## Search over strain along [001] under uniaxial stress for a target mean nearest-neighbour distance in Zr2HfTiO8 (P-42m)

The objective was a mean nearest-neighbour distance of 1.9695 Å (tolerance 0.0010 Å) for Zr2HfTiO8 (P-42m), adjusted through the strain along [001] under uniaxial stress. Runs were done in ABINIT 10.8.3 with PBEsol. Only the settings -3, -2, -1 and 0 % were available for runs.

Run one was done at 0 % and gave 1.9845 Å.

Because stretching a crystal usually moves its atoms apart, and because the value so far was too high, the search continued with -1 %. This run gave 1.9779 Å.

The last two runs, joined by a straight line, indicated about -2.3 %. At -2 %, the closest available, the result was 1.9719 Å.

The last step went the right way but not far enough, so the next run was at -3 %. It gave 1.9664 Å.

The search was closed with no setting inside the tolerance. Results for -3 % and -2 %, which were neighbours in the available set, lay on either side of 1.9695 Å. -2 % gave the closer value, 1.9719 Å. A straight-line fit between them reached the target at approximately -2.4 %.